Our target is a band gap of 2.996 eV for Zn2AlAgSe4 (I-42m), with a tolerance of 0.050 eV. The quantity to vary is the share of Se replaced by S. Calculations are done with DD-RSH-CAM in VASP. Before these calculations, all structures had been relaxed with r2SCAN. Only the settings 0, 25, 50, 75 and 100 % are available for the calculations.

Step 1: run at 75 %. The value is 3.467 eV.

The value exceeds the target. We do not yet know the direction of change, so a second run is made at 100 %. The result is 3.770 eV.

We draw a straight line through the last two results. It meets the target near 36 %. We run at 25 %, the closest setting, and get 2.963 eV.

The tolerance is met. The search took three runs.